Target: an electron affinity of 1.91 eV for PbO (single layer), within 0.01 eV. The setting to vary is the strain along the line at right angles to a shortest lattice vector under uniaxial stress. All runs use r2SCAN in GPAW. Settings are fixed in advance. They are -2.4, -1.2, 0, +1.2 and +2.4 %, and runs are possible at these only.

First run: at +1.2 %, the value is 1.87 eV. The result lies below the target. A second setting is needed to see the trend. At +2.4 %, the value is 1.83 eV.

The last two runs define a straight line. It meets the target near 0.0 %. The run is made at 0 %, the nearest setting, and gives 1.89 eV. The last two runs suggest, on a straight line, a setting of about −0.8 %. The nearest available one is −1.2 %. At −1.2 %, the value is 1.91 eV. This is within the tolerance. The search ends.